The target is a band gap of 3.43 eV for SrHfSnPbO6 (Pmmm), with a tolerance of 0.01 eV. The pressure is varied, and each setting is calculated with vdW-DF-cx in SIESTA 5.4.2. All structures come from an earlier relaxation with PBE. Only the values 0, 3, 6, 9 and 12 GPa can be sampled in the calculations.

A first run at 0 GPa yields 3.07 eV. Run one used the outermost setting, and the value came out too low. The remaining settings are all on one side. The search moved to 6 GPa. This run gave 3.37 eV.

Not far enough yet. Continuing in the same direction, the run at 9 GPa gives 3.41 eV. The last change helped but fell short. At 12 GPa, further along, the result is 3.43 eV. This is within the tolerance of the target. The search ends here.